Exercise: which of 13 crystals that contain silicon has a mean nearest-neighbour distance of 2.2840 Å, within 0.0300 Å? The mean nearest-neighbour distance is calculated with PBEsol in VASP 6.6.1, one candidate at a time. The table below lists the mean atomic mass of each candidate, known in advance.

```
candidate   structure  mean atomic mass (u)
ZrHfSiSnO8       Pmmm                  45.4
HfTi2NbSi4       Pmmm                  59.9
Ba3SrSi4N8         Cm                  45.3
TiSi        rock salt                  38.0
Fe2Co4AgSi       R-3m                  60.4
Nb5SiB2        I4/mcm                  64.3
Pd2SiO4        spinel                  43.6
LaAg3Si2       P6/mmm                  86.4
Li4SiGeS6          P1                  26.7
Y3Si2Br         P-3m1                  67.1
Ni3Si5As         P3m1                  43.5
Pt2SiGe        Pmc2_1                 122.7
CoNiSiGe       Pmn2_1                  54.6
```

Use the trend found earlier for crystals that contain silicon: a higher mean atomic mass mostly means a larger mean nearest-neighbour distance.

We start with ZrHfSiSnO8: 1.9640 Å.

This is too low, so a crystal with a higher mean atomic mass comes next: Y3Si2Br, with a mean atomic mass of 67.1 u. It gives 2.8437 Å.

A straight line through the last two results puts the target at a mean atomic mass of about 53.3 u. Of the crystals left, CoNiSiGe comes nearest (54.6 u), and it gives 2.2817 Å.

This is the one looked for. It agrees with 2.2840 Å within the tolerance.